## A target work function among sheets that contain niobium

Which of 8 sheets that contain niobium reaches a work function of 6.3 eV, within 0.1 eV? We answer by computing candidates in turn with r2SCAN+rVV10 in VASP. Known values of the mean nearest-neighbour distance, from earlier calculations, are listed for each candidate in the table.

```
candidate	form	mean nearest-neighbour distance (Å)
NbSe2	single layer	2.6026
NbMoS4	2 layers	2.4211
NbWMoS6	2 layers	2.4129
NbWSe2S2	2 layers	2.4584
NbWTe4	single layer	2.7401
NbS2	turned 180°, S over a hollow	2.4737
NbWS4	2 layers	2.4195
NbTe2	single layer	2.8122
```

Among sheets that contain niobium, those with a larger mean nearest-neighbour distance mostly have a smaller work function, according to earlier results. The search uses this trend.

We compute NbTe2 first and obtain 5.2 eV. The value lies below the target, so we move to a smaller mean nearest-neighbour distance. NbMoS4 has 2.4211 Å and gives 6.2 eV. This lies within the tolerance, so this crystal is the one looked for.